**A target work function among films that contain tin**

The aim is to find, among 10 films that contain tin, one with a work function of 5.23 eV, within a tolerance of 0.04 eV. The calculations use PBE in GPAW 26.7.0 and are done one candidate at a time.

The table below lists the mean nearest-neighbour distance of each candidate, taken from earlier calculations.

```
candidate          crystal structure                               film  mean nearest-neighbour distance (Å)
Li2ZnAu2Sn(10-10)                  –             8 Å, Zn at the surface                               2.7609
TiSnAs2Te2(100)                 Imm2                              7.3 Å                               2.6732
Cu2AuSn(100)                    Ama2                              8.9 Å                               2.6536
Mg6SiGeSn(100)                  Imm2                              6.9 Å                               2.7555
CuSnAs2(110)                   I-42d                              4.1 Å                               2.4098
LiAuSn(10-10)                      –             8 Å, Sn at the surface                               2.8303
MnNi2Sn(110)                 Heusler                              4.3 Å                               2.5137
Sn3Br(0001)                        –  12 Å, H-capped, Br at the surface                               2.6902
PtSn2(111)                  fluorite                             11.3 Å                               2.7853
BeSnAs2(11-20)                   R3m                              6.0 Å                               2.3632
```

Earlier results for films that contain tin show that those with a larger mean nearest-neighbour distance mostly have a smaller work function. This guides the choice of the next candidate.

Starting with PtSn2(111), we obtain 4.13 eV. Too low. Moving to a smaller mean nearest-neighbour distance, the search takes CuSnAs2(110), at 2.4098 Å, which returns 5.03 eV. The value lies below the target. The next candidate, BeSnAs2(11-20), has a smaller mean nearest-neighbour distance of 2.3632 Å and yields 5.21 eV. BeSnAs2(11-20) meets the target with 5.21 eV. The search took three runs.